For 10 crystals that contain aluminium, PW91 calculations in GPAW determine the effective electron mass one crystal at a time until one matches 0.680 mₑ within 0.020 mₑ. All structures use geometries that PBEsol relaxed beforehand. Each candidate already has a band gap from earlier calculations. The table collects these values.

| candidate | band gap (eV) |
|---|---|
| AlGaInAs3 (Imm2) | 0.5 |
| Sc2AlN3 (Imm2) | 2.4 |
| AlCuO2 (P6_3/mmc) | 2.0 |
| Al4Ga2Sb3As2P (Pm) | 0.4 |
| AlGa2As2P (I-4m2) | 1.4 |
| Al3InSn2O8 (Cm) | 1.3 |
| AlGa2N3 (P3m1) | 2.5 |
| AlInO3 (R-3c) | 2.2 |
| ScAlCu2O4 (P-3m1) | 2.0 |
| Al4Ga2Sb3As3 (Pm) | 0.5 |

This trend holds for crystals that contain aluminium in earlier results: as the band gap gets larger, the effective electron mass mostly gets larger. It guides which candidate comes next.

We start with Sc2AlN3, whose effective electron mass comes out as 0.955 mₑ.

Too high, so we choose AlGa2As2P, whose band gap is smaller at 1.4 eV. Its result is 0.086 mₑ.

Since the value is too low, we move to a larger band gap and calculate AlCuO2 (2.0 eV), which yields 0.687 mₑ.

That matches the target of 0.680 mₑ within the tolerance, and the search ends after three runs.